## Dependence of the mean nearest-neighbour distance of SeS2 (C2) on pressure, with a search for a set value

For SeS2 (C2), the pressure is sought at which the mean nearest-neighbour distance comes to 2.153 Å, with a tolerance of 0.001 Å. Each run uses PBE+D3(BJ) as implemented in the unnamed plane-wave code. The available runs are restricted to the settings 0, 1, 2 and 4 GPa.

At 0 GPa, the first run yields 2.144 Å. Because the initial run was made at the extreme setting and its value was too low, the search could continue in one direction only. At 1 GPa the value is 2.149 Å.

A linear estimate from the last two runs places the target near 1.8 GPa. The closest setting available, 2 GPa, yields 2.153 Å. This meets the target within the tolerance, and the search is concluded.